# Finding the pressure that gives Ga2B2AsN3 (Pmm2) a chosen lattice parameter b

At which pressure does the lattice parameter b of Ga2B2AsN3 (Pmm2) reach 6.768 Å, to within 0.040 Å? Calculations with rev-vdW-DF2 in VASP answer this. No setting other than 0, 2, 4, 6 and 8 GPa can be run.

A first run is made at 6 GPa. It gives 6.015 Å. So far the result is too low. It is known that pressure usually shortens the lattice parameters. The search therefore moves to 2 GPa, which gives 6.415 Å.

A straight line through the two latest points meets the target at roughly -1.5 GPa. Next is 0 GPa, the nearest available, giving 6.769 Å. The result is within the tolerance. The search is complete after three runs.